The question addressed by these CHGNet 0.3.0 calculations in the chgnet package is at which biaxial strain in the (001) plane the strain normal to the plane of VS2 (Pa-3) equals 0.8 %, within a tolerance of 0.1 %. Runs can be performed at -2, -1, +1 and +2 %, and at no settings in between.

The search begins at +1 %, with a result of -0.7 %. At this point the result is too low. It is known that a crystal that is stretched in a plane usually gets thinner across it. This points the search toward -2 %, where the value is 0.8 %. The value is close enough to the target, and the search ends after two runs.